A crystal with a band gap of 0.50 eV, within 0.03 eV, was searched for among 10 crystals that contain tin. To this end, the band gap was computed with CP2K, using optB88-vdW, for one candidate at a time. All calculations were performed on geometries previously relaxed with PBE+D3(BJ). For each candidate, the mean atomic mass is already known and is given in the table below.

```
candidate         mean atomic mass (u)
TaSnSe2S2 (Pm)                      87
ZrSnS4 (P3m1)                       56
Sn2TeSeS2 (P3m1)                    85
Sn2Se3S (P2/m)                      84
PtSnSe2S2 (P3m1)                    89
ZrHfSnSe6 (P3m1)                    96
Sn4Se3S5 (P3m1)                     73
ZrHfSnTe6 (P3m1)                   128
ZrSnTe4 (P2/m)                     120
ZrHfSn2S8 (Pm)                      64
```

Earlier results for crystals that contain tin show that those with a higher mean atomic mass mostly have a smaller band gap. This trend was used to guide the choice of candidates.

A value of 0.88 eV was obtained for the first candidate, ZrSnS4. The value being above the target, the next candidate was Sn2Se3S, which has a higher mean atomic mass (84 u). It gave 0.50 eV. With this value, the crystal sought was found, and no further candidates were examined.